# A search among sheets that contain selenium for a wanted work function

The question is this. Which of 13 sheets that contain selenium has a work function of 5.0 eV, within 0.1 eV? The work function is calculated for one candidate at a time, with WC in SIESTA 5.4.2.

We begin with known results. Earlier calculations provide the mean nearest-neighbour distance of each candidate, as listed below.

```
candidate,mean nearest-neighbour distance (Å)
TiSnSe4,2.605
NbBiSe4,2.647
HfSnSe4,2.691
HfNbSe4,2.626
TaWSe4,2.588
TiSe2,2.557
ZrSnSe4,2.708
TaMoSe4,2.571
TaNbSe2S2,2.507
TaSe2,2.604
TaNbBi2Se8,2.640
ReMoSe4,2.533
ReWSe4,2.544
```

Earlier results suggest a rule that holds for sheets that contain selenium. Where the mean nearest-neighbour distance is larger, the work function is mostly larger as well. We follow this rule in choosing candidates.

The first candidate is TiSe2. Its work function comes out as 5.4 eV. The value is too high. A smaller mean nearest-neighbour distance is called for, so TaNbSe2S2 comes next (2.507 Å). The result is 5.0 eV. The search is complete after two runs. This is the crystal sought.